The aim is to find, among 10 bismuth-doped crystals, a crystal whose change in volume per atom is 1.432 % to within 0.100 %. The change in volume per atom was computed with r2SCAN in the unnamed plane-wave code, one candidate at a time. The table below gives the distance to the site's neighbours for each candidate, as obtained in earlier calculations.

| candidate | crystal structure | defect | mean distance to neighbours (Å) |
|---|---|---|---|
| Zn2Sn2Sb3As | C2 | Bi-doped, cell of 32 atoms | 2.8222 |
| CuAgHgSiSe4 | I-4 | Bi-doped, cell of 32 atoms | 2.8711 |
| MgSiO3 | C2/c | Bi-doped, cell of 40 atoms | 2.0895 |
| TiTaNb2N4 | P3m1 | Bi-doped, cell of 32 atoms | 2.3937 |
| In3Au2Sn | R3m | Bi-doped, cell of 24 atoms | 2.9428 |
| Mg2Ge | antifluorite | Bi-doped, cell of 48 atoms | 2.9106 |
| VSi2 | P6_422 | Bi-doped, cell of 27 atoms | 2.7109 |
| SiB3 | Imma | Bi-doped, cell of 64 atoms | 2.2075 |
| BaNbS3 | P6_3/mmc | Bi-doped, cell of 30 atoms | 2.7526 |
| Si2Ge3Sn | P3m1 | Bi-doped, cell of 24 atoms | 2.7119 |

Earlier results for bismuth-doped crystals show that those with a larger distance to the site's neighbours mostly have a smaller change in volume per atom. We use this to guide the choice of candidates.

We started with Bi-doped TiTaNb2N4, which gives 3.010 %.

This is too high, so the next candidate should have a larger distance to the site's neighbours. We chose Bi-doped VSi2, with a distance to the site's neighbours of 2.7109 Å, which gives 4.427 %.

With Bi-doped VSi2, the result went the wrong way, which means the distance to the site's neighbours is not all that counts. We nevertheless continue the search. Since the result is too high, we moved to a larger distance to the site's neighbours and calculated Bi-doped In3Au2Sn (2.9428 Å), obtaining 1.061 %.

Fitting a straight line to the last two results gives a distance to the site's neighbours of about 2.9172 Å for the target. The next candidate is Bi-doped Mg2Ge (2.9106 Å), the nearest one remaining, which gives 1.480 %.

This crystal is the one we were looking for, and the search ends here.